Which of 12 zirconium vacancies in crystals that contain hafnium has a defect formation energy of 2.488 eV, within 0.300 eV? The defect formation energy is calculated one candidate at a time with PBEsol in VASP 6.6.1.

The table below lists the outward shift of the neighbours of each candidate from earlier calculations.

| candidate | crystal structure | defect | mean outward shift of neighbours (Å) |
|---|---|---|---|
| Zr2Hf2N3 | R3m | Zr vacancy (site 2 of 2), cell of 27 atoms | 0.10 |
| ZrHf2C3 | P-3m1 | Zr vacancy, cell of 23 atoms | 0.09 |
| ZrHfTe2Se2 | P2/m | Zr vacancy, cell of 23 atoms | 0.03 |
| ZrHfAl2Ni2 | P-62m | Zr vacancy, cell of 35 atoms | −0.07 |
| ZrHf | WC type | Zr vacancy, +3% biaxial strain in the (0001) plane, cell of 35 atoms | −0.03 |
| Zr3Hf3CN5 | P2/m | Zr vacancy (next to 6 N), cell of 23 atoms | 0.08 |
| Zr3HfC4 | P4/mmm | Zr vacancy (site 2 of 2), cell of 31 atoms | 0.09 |
| Zr2Hf3N5 | R-3m | Zr vacancy, cell of 29 atoms | 0.05 |
| Zr4HfN5 | I4/m | Zr vacancy, cell of 29 atoms | 0.08 |
| ZrHfTiN3 | Imm2 | Zr vacancy, cell of 29 atoms | 0.05 |
| Zr3HfNbN5 | Cm | Zr vacancy (site 3 of 3), cell of 29 atoms | 0.07 |
| Zr2Hf2CN3 | P-3m1 | Zr vacancy, cell of 31 atoms | 0.10 |

Among zirconium vacancies in crystals that contain hafnium, earlier results link a larger outward shift of the neighbours to a higher defect formation energy in most cases. We use this to choose.

The first candidate is the Zr vacancy in ZrHfTe2Se2. Its defect formation energy comes out at 5.170 eV.

The result exceeds the target. We move to the Zr vacancy in ZrHf, with a smaller outward shift of the neighbours of −0.03 Å, and get 2.345 eV.

This crystal matches the target. No further candidates are needed.